## The effective electron mass of crystals that contain molybdenum and the choice of a candidate

One at a time, candidates from 10 crystals that contain molybdenum are calculated with SCAN in VASP until one shows an effective electron mass of 0.89 mₑ, within 0.05 mₑ.

The band gap of every candidate is known from previous calculations and is collected in the following table.

```
candidate	structure	band gap (eV)
CaMoPb2O6	Fm-3m	2.06
Nb2MoO8	Cmm2	1.63
BaWMoPbO8	I-4	3.80
WMoO6	C2/m	0.60
Ba2CaMoO6	Fm-3m	2.47
V2MoO8	Cmm2	1.04
CsMo2BiO8	P-3m1	3.83
CaMoO4	I4_1/a	3.75
Hf2WMoO10	Pm	1.25
HfMoO5	Pm	1.25
```

For crystals that contain molybdenum, previous results indicate that the effective electron mass is mostly larger where the band gap is larger. The search uses this to select candidates.

First, Hf2WMoO10 is calculated. Its effective electron mass comes out as 0.97 mₑ. Since the value is too high, V2MoO8 is chosen next for its smaller band gap of 1.04 eV. It yields 0.93 mₑ. This crystal meets the target, and the search ends after two runs.